### Finding a crystal with a chosen Fermi velocity among crystals of space group R-3m that contain fluorine

The task is to find, among 8 crystals of space group R-3m that contain fluorine, a crystal whose Fermi velocity is 3.648 ×10⁵ m/s within 0.100 ×10⁵ m/s. The calculations use PBEsol in Quantum ESPRESSO. They are done one candidate at a time.

The mean atomic mass is available for all candidates:

| candidate | mean atomic mass (u) |
|---|---|
| Cu2PF | 44.3 |
| Fe2NF | 36.2 |
| NaHgF2 | 65.4 |
| La2CF | 77.2 |
| Zn2PF | 45.2 |
| Mn2PF | 40.0 |
| Cd2NF | 64.5 |
| Mn2NF | 35.7 |

Earlier results on crystals of space group R-3m that contain fluorine help here. Where the mean atomic mass is higher, the Fermi velocity is mostly higher. The next candidate is chosen on this basis.

The first candidate is La2CF. Its Fermi velocity comes out as 5.637 ×10⁵ m/s. We are above the target. We pick a crystal with a lower mean atomic mass. That is Cd2NF, with 64.5 u, and it gives 2.312 ×10⁵ m/s. Drawing a straight line through the last two results gives about 69.6 u for the mean atomic mass. Of those left, NaHgF2 (65.4 u) is nearest: 3.627 ×10⁵ m/s. The target was 3.648 ×10⁵ m/s. This crystal meets it, so the search stops here.